At which biaxial strain in the (0001) plane does Y2Ge2Te5 (P-3m1) have a density of 5.90 g/cm³? A deviation of up to 0.03 g/cm³ is accepted. The search uses rev-vdW-DF2 calculations run in Quantum ESPRESSO. Only the settings -3, -1.5, 0, +1.5 and +3 % are available for runs.

The first setting is 0 %. It yields 5.74 g/cm³. The last result was too low. It follows from physics that stretching a crystal usually lowers its density. The search accordingly proceeds to −1.5 %. The run gives 5.85 g/cm³. The last step went the right way but not far enough. The next run is at −3 %, further on. It gives 5.98 g/cm³. The settings −3 % and −1.5 % are neighbours in the range. The target of 5.90 g/cm³ lies between their results. Neither result is within the tolerance. The closer one is −1.5 %, with 5.85 g/cm³. A straight line between the two results reaches the target at about −2.1 %.

All runs from this protocol are collected in the following table. They appear in the order of execution.

| strain (%) | density (g/cm³) |
|---|---|
| 0 | 5.74 |
| −1.5 | 5.85 |
| −3 | 5.98 |